There are 11 crystals of three elements to choose from, and the goal is a density of 1.54 g/cm³ within 0.30 g/cm³. Candidates are calculated in turn with PET-OMat-S in UPET.

The following list gives the mean atomic mass of each candidate, known in advance.

| candidate | structure | mean atomic mass (u) |
|---|---|---|
| Na6SeC | R-3m | 28.6 |
| Cd3CoS4 | Amm2 | 65.6 |
| ZnPbS2 | P-4m2 | 84.2 |
| Cu2SnBi | P-6m2 | 113.7 |
| Ga3B2N5 | I-4m2 | 30.1 |
| ZrGe2O6 | C222 | 36.9 |
| Mn2NiSi | I-4m2 | 49.2 |
| Cs3ScCl6 | Fm-3m | 65.6 |
| Hf4VN5 | R-3m | 83.5 |
| Co3InN | Pm-3m | 61.1 |
| Y5Pd2Bi | I4/mcm | 108.3 |

In earlier results for crystals of three elements, the mean atomic mass and the density mostly rise together. A higher mean atomic mass therefore points to a higher density, and that guides the choice. Starting with Y5Pd2Bi, the calculated density is 6.79 g/cm³. To bring the value down, the next candidate has a lower mean atomic mass: Co3InN (61.1 u). The result is 8.88 g/cm³. The value for Co3InN went away from the target despite its mean atomic mass, so that property alone does not settle it. The search goes on from here. To bring the value down, the next candidate has a lower mean atomic mass: Na6SeC (28.6 u). The result is 1.72 g/cm³. With this result inside the tolerance, the search is complete after three runs.